The task: find, among 11 crystals of space group C2, a crystal whose volume per atom comes within 0.6 Å³ of 26.0 Å³. VASP computes one candidate after the other with r2SCAN. For each candidate, the table lists the mean atomic mass, which is known beforehand.

```
candidate      mean atomic mass (u)
Si2GePbO8                      38.7
Al2B4P3N3                      19.3
Hf3Ti3Mo2N4                    77.2
Hf2Si3Ge                       85.6
TaNb7C4N4                      58.5
Mg10GaTl                       43.1
ZrTiSi3Ge                      49.3
Li7Mn4CoO12                    21.6
MgCdSi4Sn2O12                  33.9
Ag3Au2Pt                      152.1
Zn4Hg2Te4SeS                  107.0
```

Among crystals of space group C2, a higher mean atomic mass mostly goes with a larger volume per atom, according to earlier results. The search uses this to pick its next candidate.

Al2B4P3N3 goes first, with a volume per atom of 10.5 Å³. Since the value lies below the target, we choose Zn4Hg2Te4SeS for its higher mean atomic mass, 107.0 u. Its result is 28.1 Å³. Drawing a straight line through the latest two points, we expect the target at a mean atomic mass of about 96.5 u. Hf2Si3Ge, with 85.6 u, is the nearest choice and returns 16.4 Å³. After three runs, the search ends without a match. The results so far and the rule that guides the search put the mean atomic mass of the wanted crystal between 85.6 u and 107.0 u, yet none of the untried candidates falls in that range. The closest result belongs to Zn4Hg2Te4SeS, at 28.1 Å³.